Screening crystals that contain germanium for band gap

Among 11 crystals that contain germanium, one with a band gap of 2.13 eV within 0.09 eV is sought. Candidates are calculated one after another using vdW-DF in SIESTA 5.4.2. Each candidate's formation energy has been determined in earlier calculations. The values are as follows.

| candidate | structure | formation energy (eV/atom) |
|---|---|---|
| HgGe2Br6 | P-3m1 | -1.036 |
| Ge2SnO6 | C2 | -1.444 |
| Mg8Si3Ge | Pm-3m | -0.226 |
| MgSi2GeN4 | I-4 | -0.750 |
| Li4GeS2O2 | Cmcm | -1.569 |
| CdGe2Br6 | P-3m1 | -1.140 |
| SiGeSnO6 | P1 | -1.824 |
| SiGe | wurtzite | 0.068 |
| Li8Ge2SO7 | Pm | -1.946 |
| SiGeO4 | C2 | -2.249 |
| Li4GeS3O | Cmc2_1 | -1.374 |

In earlier work on crystals that contain germanium, crystals with a higher formation energy were mostly found to have a smaller band gap. The search uses this tendency to select candidates. For the first candidate, CdGe2Br6, the calculation gives 2.44 eV. Since the result is too high, HgGe2Br6 is chosen next for its higher formation energy (-1.036 eV/atom). Its calculation yields 2.11 eV. This crystal is therefore the one sought, and the search ends.